Finding the biaxial strain in the (010) plane that gives SiCO4 (P2) a target minimum direct gap

At which biaxial strain in the (010) plane does the minimum direct gap of SiCO4 (P2) come to 6.611 eV, within 0.006 eV? Calculations with WC in SIESTA 5.4.2 answer the question. The calculations start from structures already relaxed with PBEsol. The data set contains runs at -3.6, -2.4, -1.2 and 0 % only.

The first run, at −2.4 %, gives 6.659 eV. Since the value is too high and one run gives no direction, the next run goes to 0 %. It returns 6.532 eV. A linear estimate from the last two runs puts the target near −1.5 %. We run at −1.2 %, the closest setting available, and obtain 6.613 eV. The result is close enough to the target, and no further run is needed.